### Biaxial strain in the (0001) plane as a means of adjusting the density of Mg3CdTeS3 (P3m1)

We searched for the biaxial strain in the (0001) plane at which the density of Mg3CdTeS3 (P3m1) equals 3.334 g/cm³ to within 0.007 g/cm³. All runs used PET-MAD-S 1.6+D3(BJ) as implemented in UPET. Only the settings -1, 0, +1 and +2 % can be computed.

We started at 0 % and obtained 3.350 g/cm³. So far the result is too high. It is known that stretching a crystal usually lowers its density. The search therefore moves to +1 %. There the value is 3.316 g/cm³. The search ends without a suitable setting. The neighbouring settings 0 % and +1 % bracket the target of 3.334 g/cm³. Both results lie outside the tolerance. The nearer result is 3.350 g/cm³, obtained at 0 %. Linear interpolation places the target at about +0.5 %.